Among 8 crystals of space group R-3m, a crystal with a density of 8.88 g/cm³ is sought, within a tolerance of 0.20 g/cm³. Each candidate is calculated in turn, with PBEsol in GPAW 26.7.0. The mean atomic mass is already known for every candidate and is listed below.

| candidate | mean atomic mass (u) |
|---|---|
| MgPbSe2 | 97 |
| TaNbP2 | 84 |
| TiNbSi2 | 49 |
| Cu5Ir | 85 |
| CsLuF4 | 64 |
| Cs4CdNi3F12 | 52 |
| Hf2BC | 95 |
| CdPbTe2 | 144 |

Earlier results for crystals of space group R-3m show that those with a higher mean atomic mass mostly have a higher density. This trend guides the choice of candidates here.

Starting with TiNbSi2, the result was 5.03 g/cm³. The value lies below the target. The next calculation was for Hf2BC, which has a higher mean atomic mass (95 u), and the result was 12.11 g/cm³. The result exceeds the target. The next candidate is therefore CsLuF4, whose mean atomic mass is lower at 64 u. Its result was 6.06 g/cm³. A linear estimate from the last two results placed the target at a mean atomic mass of about 78 u. The nearest candidate left was TaNbP2 (84 u), which gave 8.81 g/cm³. The result matches the target of 8.88 g/cm³, so this is the crystal that was looked for. The search took four runs.